Problem: find the biaxial strain in the (11-20) plane for which the mean nearest-neighbour distance of In5P3N2 (R3m) is 2.3240 Å, within 0.0020 Å. Method: calculations with PET-OMat-S, carried out in UPET 0.3.1. Only the settings -3, -2, -1 and 0 % are available for the runs, so the answer has to be one of these.

At -1 %, the first calculation gives 2.3355 Å. The value so far is too high. Since stretching a crystal usually moves its atoms apart, the next setting to try is -2 %, which gives 2.3233 Å. No more runs are needed, since this result is within the tolerance of the target. For exactly 2.3240 Å, interpolation between the runs gives a setting of about -1.94 %.